Screening crystals with the half-Heusler structure that contain antimony by minimum optical phonon frequency

The task is to find, among 15 crystals with the half-Heusler structure that contain antimony, a crystal whose minimum optical phonon frequency is 176.7 cm⁻¹ to within 4.0 cm⁻¹. I run LDA calculations in SIESTA for one candidate after another.

For each candidate, the mean nearest-neighbour distance is known from earlier calculations and is given here.

| candidate | mean nearest-neighbour distance (Å) |
|---|---|
| TaFeSb | 2.53 |
| ScPtSb | 2.72 |
| CdAgSb | 2.80 |
| ZrCoSb | 2.59 |
| HfIrSb | 2.70 |
| NbRuSb | 2.65 |
| MgCuSb | 2.66 |
| ZrIrSb | 2.71 |
| NbFeSb | 2.54 |
| CdAuSb | 2.81 |
| CdCuSb | 2.68 |
| MnPtSb | 2.65 |
| YPtSb | 2.81 |
| NbCoSb | 2.55 |
| TiIrSb | 2.63 |

I choose the next candidate using a trend from earlier results: in crystals with the half-Heusler structure that contain antimony, a larger mean nearest-neighbour distance mostly comes with a lower minimum optical phonon frequency.

1. I start with HfIrSb, whose minimum optical phonon frequency comes out as 168.5 cm⁻¹.
2. To bring the value up, I go to a crystal with a smaller mean nearest-neighbour distance: CdCuSb (2.68 Å). It gives 130.0 cm⁻¹.
3. Contrary to the rule of thumb, CdCuSb takes the value further from the target. Evidently the mean nearest-neighbour distance does not decide everything, and I continue. To bring the value up, I go to a crystal with a smaller mean nearest-neighbour distance: NbCoSb (2.55 Å). It gives 203.4 cm⁻¹.
4. If I draw a straight line through the last two results, the target falls at a mean nearest-neighbour distance of about 2.60 Å. The closest remaining candidate is ZrCoSb, at 2.59 Å, and it yields 216.6 cm⁻¹.
5. The result for ZrCoSb moved away from the target, against the rule of thumb, so the mean nearest-neighbour distance is not all that counts. I carry on with the search. To bring the value down, I go to a crystal with a larger mean nearest-neighbour distance: MgCuSb (2.66 Å). It gives 176.0 cm⁻¹.

With this crystal I have found the one with 176.7 cm⁻¹, after five runs in all.